### Matching a wanted defect formation energy within point defects in crystals that contain tantalum

We look for a crystal with a defect formation energy of 4.628 eV, give or take 0.200 eV, among 15 point defects in crystals that contain tantalum. Each candidate is calculated in turn with MACE-MPA-0 in MACE. The candidates and their maximum shift of a host atom, as known from earlier calculations, are these:

| candidate | crystal structure | defect | max. shift of a host atom (Å) |
|---|---|---|---|
| Ba3MgTaNbO9 | P3m1 | Ba vacancy (site 3 of 3), cell of 29 atoms | 0.107 |
| TaAl10Cu | R-3 | C interstitial, cell of 37 atoms | 0.124 |
| TaWMoS6 | – | S vacancy (next to 1 Ta and 2 W), sheet, cell of 26 atoms | 0.167 |
| ScTaSi2O8 | I-4m2 | O vacancy (site 1 of 2), cell of 35 atoms | 0.201 |
| Ta2Zn3O8 | C2/c | O vacancy (site 4 of 4), cell of 25 atoms | 0.573 |
| Ba2LaTaO6 | R-3 | Ba vacancy, cell of 39 atoms | 0.279 |
| TaMoN2 | P-3m1 | C interstitial, cell of 37 atoms | 0.306 |
| K2TaNbO6 | P4/mmm | O vacancy (next to 2 Ta), cell of 29 atoms | 0.159 |
| Ta2W2CN | P2/m | W vacancy, cell of 23 atoms | 0.081 |
| TaWMo3P5 | P3m1 | Mo vacancy (site 1 of 3), cell of 29 atoms | 0.071 |
| Ta2N | P-31m | N vacancy (site 1 of 2), cell of 26 atoms | 0.013 |
| TaNb3P4 | Cm | P vacancy (site 1 of 4), cell of 23 atoms | 0.042 |
| Ta3Mn3Sb2 | Pmm2 | Mn vacancy (14-fold site), cell of 31 atoms | 0.068 |
| TaVN2 | P-6m2 | C interstitial, cell of 37 atoms | 0.823 |
| Ba2LaTaCu2O8 | P4/mmm | Cu vacancy, cell of 27 atoms | 0.185 |

For point defects in crystals that contain tantalum, earlier calculations show that the defect formation energy is mostly higher where the maximum shift of a host atom is larger. We made use of this trend when choosing candidates.

For the Mn vacancy in Ta3Mn3Sb2, the first candidate, the calculated defect formation energy is 0.618 eV. Since the value is too low, the next choice is the C interstitial in TaMoN2, with a larger maximum shift of a host atom of 0.306 Å. Its result is 4.621 eV. This is within the tolerance of the target value, so this crystal is the one we wanted and no further candidates need to be checked.